The task is to find, among 10 crystals of space group P6_3/mmc, a crystal with a band gap of 3.096 eV to within 0.100 eV. Each candidate is calculated in turn with PBEsol in FLEUR MaX-R8.1. Before these calculations, the structures had been relaxed with PBE. For each candidate, the mean atomic mass is already available, as shown in the following table.

| candidate | mean atomic mass (u) |
|---|---|
| Co3Ir | 92.25 |
| Ge | 72.63 |
| AlCuO2 | 30.63 |
| InCuO2 | 52.59 |
| GaCuO2 | 41.32 |
| LaGaO3 | 51.33 |
| Ba3BiN | 127.00 |
| C | 12.01 |
| Y2In | 97.54 |
| Rh3W | 123.14 |

For crystals of space group P6_3/mmc, earlier results indicate that the band gap is mostly smaller where the mean atomic mass is higher, and the search made use of this. The search starts with GaCuO2, for which the band gap is 0.719 eV. This is too low, so a crystal with a lower mean atomic mass comes next: C, whose mean atomic mass is 12.01 u. It gives 3.114 eV. This crystal therefore meets the target of 3.096 eV, which completes the search after two runs.